### Adjusting biaxial strain in the (11-20) plane to reach a target in-plane stress in Ti2Co2NiSi4 (P3m1)

This search looks for the biaxial strain in the (11-20) plane that brings the in-plane stress of Ti2Co2NiSi4 (P3m1) to -3.4 GPa within 0.4 GPa. All runs use PBEsol in VASP 6.6.1. At present, the calculations can be carried out at -1.5, -0.75, +0.75 and +1.5 % only.

At -0.75 %, the first result is -1.8 GPa.

At present the value is too high. Physics tells us that more stretching needs more tensile stress, so -1.5 % comes next. Its result is -3.5 GPa.

The search is complete after two runs, since the value meets the tolerance.

Exactly -3.4 GPa would correspond to about -1.456 %, interpolated between the runs.